Screening crystals of space group I-4m2 that contain fluorine for electronic permittivity

The search looks among 8 crystals of space group I-4m2 that contain fluorine for one with an electronic permittivity of 2.022, within 0.007. Candidates are calculated one by one with PBE in the unnamed plane-wave code. For each candidate, the band gap is known from earlier calculations:

```
candidate  band gap (eV)
KGaF4              5.251
CsGaF4             5.616
KInF4              4.021
KScF4              6.126
GaTlF4             4.295
NaGaF4             4.655
KAlF4              6.429
RbGaF4             5.386
```

For crystals of space group I-4m2 that contain fluorine, earlier results link the band gap to the electronic permittivity: where the band gap is larger, the electronic permittivity is mostly lower. The choice of candidates follows this. The search starts with CsGaF4, which gives 1.985. Since the value is below the target, RbGaF4 is chosen for its smaller band gap of 5.386 eV. Its result is 1.946. RbGaF4 goes against the rule of thumb and moves away from the target. Other factors than the band gap play a part, and the search goes on. With the value too low, the next candidate is KGaF4, with a smaller band gap (5.251 eV). It yields 1.948. Too low, so the search moves to a smaller band gap. NaGaF4, with 4.655 eV, gives 2.021. This crystal meets the target of 2.022, so the search stops here.